The question addressed here is what share of Bi replaced by Sb gives LaBi (rock salt) a mean nearest-neighbour distance of 3.280 Å, to within 0.002 Å. Each step is a calculation with r2SCAN, carried out in the unnamed plane-wave code. The available settings are limited to 0, 25, 50, 75 and 100 %.

At 0 %, the starting point, the result is 3.330 Å. The first run used a setting at one end of the available range, and its value was too high. Only settings on one side therefore remain, and the next is 50 %, which gives 3.306 Å. Still short of the target, though heading the right way. Continuing to 75 % gives 3.293 Å. The change was in the right sense but insufficient, so 100 % is tried, with a result of 3.281 Å. The value is accepted, being within the tolerance, and the search ends.